Which of 10 oxygen vacancies reaches a defect formation energy of 4.1 eV, within 0.1 eV? To answer this, I computed the defect formation energy of one candidate at a time with rVV10 in the unnamed code.

Table 1 lists the maximum shift of a host atom of each candidate, taken from earlier calculations.

```
candidate  crystal structure                                               defect  max. shift of a host atom (Å)
CrO3                    Ama2            O vacancy (site 2 of 3), cell of 31 atoms                            1.1
Sn2O3                   C2/m            O vacancy (site 1 of 3), cell of 29 atoms                            0.4
HgO                     Pnma                          O vacancy, cell of 31 atoms                            0.4
Cu2SO4                  Fddd                          O vacancy, cell of 27 atoms                            0.3
MoO3                  P2_1/m            O vacancy (site 2 of 3), cell of 31 atoms                            0.2
PbO                     Pbcm                          O vacancy, cell of 31 atoms                            0.3
Bi2SeO5                 Aem2            O vacancy (site 5 of 6), cell of 31 atoms                            0.3
WMoO6                     Pm            O vacancy (site 6 of 6), cell of 31 atoms                            0.5
SnPbO2                  Pmm2  O vacancy (next to 1 Pb and 3 Sn), cell of 23 atoms                            0.2
GeSnO2                P4/nmm           O vacancy (next to 4 Ge), cell of 31 atoms                            0.0
```

Within oxygen vacancies, earlier calculations show that the defect formation energy mostly moves against the maximum shift of a host atom, such that a larger maximum shift of a host atom means a lower defect formation energy. The search followed this trend.

The first candidate was the O vacancy in Sn2O3, for which I obtained a defect formation energy of 3.6 eV. The result lies below the target, which calls for a smaller maximum shift of a host atom. I took the O vacancy in Cu2SO4, at 0.3 Å, and its calculation gave 2.5 eV. The result for the O vacancy in Cu2SO4 moved away from the target, contrary to the rule of thumb, so the maximum shift of a host atom is evidently not all that matters. I continued the search nonetheless. With the result too low, I selected the O vacancy in GeSnO2, which has a smaller maximum shift of a host atom of 0.0 Å. It yielded 4.1 eV. With this result inside the tolerance, I identified this crystal as the one sought.